**Finding the strain along [010] under uniaxial stress that gives Si4Ge5Sn (Cm) the right band gap**

The question is which strain along [010] under uniaxial stress gives Si4Ge5Sn (Cm) a band gap of 0.255 eV, within a tolerance of 0.003 eV. Each step is a calculation with PBEsol, carried out in VASP. Because runs can only be performed at -1.5, -0.75, 0, +0.75 and +1.5 %, the question comes down to choosing among these settings.

A first calculation at 0 % yields 0.226 eV. The result lies below the target. To find out which way to go, a second run is made at +0.75 %, and it gives 0.246 eV.

Heading the right way but not yet far enough, the search pushes on to +1.5 %, where the result is 0.253 eV. The result sits close enough to the target to count as a hit, and the search finishes after three runs.